Runs with GLLB-SC in GPAW are used to locate the pressure at which the band gap of GaN (wurtzite) equals 3.334 eV, within 0.020 eV. Before these calculations, each structure was relaxed with PBE. The calculations can be done at 0, 3, 6 and 9 GPa and at no other settings.

Initial setting 0 GPa. Result: 2.898 eV. The starting setting was the end of the available range, and its value was too low. The search can move in one direction only. Next: 6 GPa, giving 3.204 eV. From a linear estimate through the last two points, the target lies at about 8.5 GPa. The nearest setting available is 9 GPa, which gives 3.343 eV. That meets the target 3.334 eV within tolerance. Search stopped after three runs.